Which strain along [100] under uniaxial stress gives GeSn3 (C2/m) a volume per atom of 24.68 Å³, allowing 0.01 Å³? The answer comes from calculations with PBEsol, run in VASP 6.6.1. Runs can only be done at -1.5, -0.75, 0, +0.75 and +1.5 %. Nothing in between is available.

The first run, at +1.5 %, gives 24.94 Å³. The value so far is too high. Since stretching a crystal usually gives it more volume, the next run moves to +0.75 %, which gives 24.88 Å³.

The linear estimate from the last two runs puts the target near -1.75 %. We run at -1.5 %, the closest setting, and obtain 24.68 Å³. The run at -1.5 % gives 24.68 Å³, which meets the target, after three runs in total.